Which thickness of a film with (11-20) faces brings the surface energy of ZnCdO2 (R3m) to 0.72 J/m²? We accept results within 0.01 J/m². Each run is done with VASP 6.6.1 at the PBEsol level. Runs can be done at 5, 6.7, 8.4 and 10.1 Å and nowhere else. Any answer has to come from one of these settings.

At 8.4 Å, the first calculation gives 0.74 J/m². We are above the target. With one point the direction is unclear, so the next run is at 5 Å. It yields 0.82 J/m². That step moved away from the target. Going the other way, we try 10.1 Å. This gives 0.72 J/m². That is close enough to 0.72 J/m². We stop after three runs.